Here 11 crystals that contain zinc are screened for a longitudinal speed of sound of 4.97 km/s, with a tolerance of 0.05 km/s, by calculating one candidate after the other with Stillinger-Weber in LAMMPS. For all candidates the mean atomic mass is known in advance, as shown in the following table.

```
candidate     structure  mean atomic mass (u)
Zn6TeSe3S2           C2                  68.4
Zn3CdTe3Se          R3m                  96.3
Zn2TeS            P-4m2                  72.6
Zn3Cd3SeS5         P3m1                  64.4
Zn2CdSe2S            P1                  72.2
Zn2Cd2Te2SeS         Pm                  90.2
Zn3Hg2S5            R3m                  75.8
Zn7Se2S5          I-4m2                  55.4
Zn6CdHgS8          P3m1                  60.1
Zn4CdTe4Se         Imm2                  96.3
ZnCdHg2Te4         Pmm2                 136.2
```

In earlier results for crystals that contain zinc, those with a higher mean atomic mass have mostly had a lower longitudinal speed of sound, and this guides the choice here.

1. For the first candidate, Zn2CdSe2S, the calculated longitudinal speed of sound is 4.71 km/s.
2. As the result lies below the target, the search continues with Zn3Cd3SeS5, where the mean atomic mass is lower at 64.4 u, and obtains 5.14 km/s.
3. A linear estimate from the last two results points to a mean atomic mass of roughly 67.5 u. The nearest remaining crystal is Zn6TeSe3S2 (68.4 u), and its result is 4.94 km/s.

This is the one we were after, which ends the search after three runs.